## Screening crystals that contain silicon by volume per atom

Target: a volume per atom of 39.4 Å³, give or take 0.9 Å³. Candidates: 13 crystals that contain silicon. Method: PBE in the unnamed plane-wave code, one crystal per run. The mean atomic mass is known for all candidates. Here it is:

```json
[
  {"candidate": "SiB5C (P6/mmm)", "mean atomic mass (u)": 13.45},
  {"candidate": "Ca3Si2N (P4mm)", "mean atomic mass (u)": 31.74},
  {"candidate": "MgSiSe3 (cubic perovskite)", "mean atomic mass (u)": 57.86},
  {"candidate": "Si2GeO6 (C2)", "mean atomic mass (u)": 24.98},
  {"candidate": "Li2Si4P (P6/mmm)", "mean atomic mass (u)": 22.46},
  {"candidate": "SiC5 (P6_3/mcm)", "mean atomic mass (u)": 14.69},
  {"candidate": "Si4C (Im-3m)", "mean atomic mass (u)": 24.87},
  {"candidate": "Si2Sn5 (P-62m)", "mean atomic mass (u)": 92.82},
  {"candidate": "Li4SiN (P4/mmm)", "mean atomic mass (u)": 11.64},
  {"candidate": "CuSi3B (P4/mmm)", "mean atomic mass (u)": 31.72},
  {"candidate": "Ru2Si (P-6m2)", "mean atomic mass (u)": 76.74},
  {"candidate": "In2SiH2 (I4/mmm)", "mean atomic mass (u)": 51.95},
  {"candidate": "HfSi3B2 (P6/mmm)", "mean atomic mass (u)": 47.39}
]
```

In earlier results for crystals that contain silicon, mean atomic mass and volume per atom mostly rise together: a higher mean atomic mass, a larger volume per atom. That tells us where to look. We start with SiC5, which gives 11.2 Å³. Too low, so we go to a higher mean atomic mass: Si2Sn5 (92.82 u), which gives 39.3 Å³. This is the crystal that was sought, with a value matching 39.4 Å³.